## Looking for the right band gap among crystals of space group R-3c

Goal: find, among 10 crystals of space group R-3c, a crystal with a band gap of 3.22 eV, within 0.20 eV. We run MS2 in GPAW on one candidate at a time. All structures had already been relaxed with PBEsol before these calculations.

The table below gives the mean atomic mass for all candidates, known in advance.

| candidate | mean atomic mass (u) |
|---|---|
| AlH3 | 7.50 |
| CdCO3 | 34.48 |
| AlBO3 | 17.16 |
| LaFeO3 | 48.55 |
| Ga2O3 | 37.49 |
| Al2O3 | 20.39 |
| Ga2Se3 | 75.27 |
| YAlO3 | 32.78 |
| In2O3 | 55.53 |
| GaBO3 | 25.71 |

Looking at earlier results for crystals of space group R-3c, we see that a higher mean atomic mass usually comes with a smaller band gap. That tells us where to look. We begin with Al2O3 and get a band gap of 6.61 eV. Too high. Next is LaFeO3, whose mean atomic mass is higher at 48.55 u, and it gives 1.39 eV. The linear estimate from the last two results says mean atomic mass should be about 38.68 u. We take Ga2O3, with 37.49 u, the closest left, and get 2.90 eV. A straight line through the last two results puts the target at a mean atomic mass of about 35.15 u. The closest remaining candidate is CdCO3, at 34.48 u, and it gives 3.15 eV. So the search stops here: this crystal is the one, found after four runs.